Candidates: 14 crystals that contain indium. Wanted: a density of 7.0 g/cm³, tolerance 0.2 g/cm³. The density is computed candidate by candidate with PBE in the unnamed plane-wave code.

Known mean atomic mass of each candidate:

```
candidate            mean atomic mass (u)
In2CoAu (Cmmm)                      121.4
ScGaIn2O6 (R3)                       44.0
AlGaIn2P4 (Amm2)                     56.3
InAu3O2 (Pmma)                      123.0
AlIn3P4 (P-43m)                      61.9
InSn3 (I4/mmm)                      117.7
In2CS (R3m)                          68.4
Zn2In2CdO6 (R3m)                     51.7
Na8MgIn3Pb4 (P-6m2)                  86.3
Mg2AlIn3S8 (R-3m)                    48.3
Ga3InBi4 (Cm)                       145.0
AlInSbP (Pmm2)                       73.6
Sc3InN4 (Pm-3m)                      38.2
InAuS3 (C2/c)                        81.6
```

Known trend for crystals that contain indium: mean atomic mass and density mostly rise together. The choice of candidates follows this.

Starting candidate: Mg2AlIn3S8, with 3.6 g/cm³. That is too low. Next comes a crystal with a higher mean atomic mass: InSn3, at 117.7 u. It gives 7.0 g/cm³. The target was 7.0 g/cm³. This crystal meets it. No further candidates are needed.